We wish to identify which of 8 crystals of space group P4mm comes within 0.100 ×10⁵ m/s of a Fermi velocity of 4.385 ×10⁵ m/s. Each candidate is calculated separately in FLEUR with LDA (VWN). The crystal structures used here had previously been relaxed with rev-vdW-DF2.

The following table lists the known mean atomic mass of each crystal.

| candidate | mean atomic mass (u) |
|---|---|
| Mn2TeSe | 79.1 |
| Cr2TeSe | 77.6 |
| CdSnS2 | 73.8 |
| ZnSnTe2 | 109.8 |
| CdPbSe2 | 119.4 |
| ZnSnS2 | 62.1 |
| ZnPbS2 | 84.2 |
| CdSnSe2 | 97.3 |

Among crystals of space group P4mm, a higher mean atomic mass has mostly gone together with a higher Fermi velocity in earlier results. This helps us decide which candidate to try next. A first calculation is made for Mn2TeSe. The result is 2.572 ×10⁵ m/s. We are below the target, so we look for a higher mean atomic mass. The choice falls on ZnSnTe2, with 109.8 u, which gives 5.957 ×10⁵ m/s. Assuming a straight line through the two most recent points, the target should correspond to a mean atomic mass of about 95.5 u. We therefore calculate CdSnSe2, whose mean atomic mass of 97.3 u is closest, and obtain 4.442 ×10⁵ m/s. Its value matches the target of 4.385 ×10⁵ m/s within the tolerance, so this crystal is the one we sought.